Calculations with Quantum ESPRESSO 7.5, using PBE, are employed to determine the biaxial strain in the (001) plane at which the volume per atom of CoNiPt (Imm2) equals 12.491 Å³ to within 0.030 Å³. Calculations are, however, available only at -2, -1, 0, +1 and +2 %, so the answer must be drawn from these settings alone.

We begin at 0 %, which gives 12.640 Å³. -2 % is the setting taken next. The reasoning is straightforward: the value is at present too high, and stretching a crystal usually gives it more volume. At -2 % the calculation gives 12.364 Å³. Drawing a straight line through the two most recent results, one expects the target at roughly -1.1 %. At -1 %, the nearest available setting, the value is 12.496 Å³. This falls within the tolerance, and the search concludes after three runs.